Using the unnamed code with PBEsol, we search for the biaxial strain in the (0001) plane at which the density of Ru (hcp) equals 12.1 g/cm³ to within 0.1 g/cm³. Only the following settings can be computed: 0, +1, +2 and +3 %.

Our starting point is +2 %. There the result is 12.3 g/cm³. The result is too high. Physics helps with the next choice here: stretching a crystal usually lowers its density. Following this, we move to +3 %, which gives 12.1 g/cm³. That lies close enough to the target of 12.1 g/cm³, and the search is complete after two runs.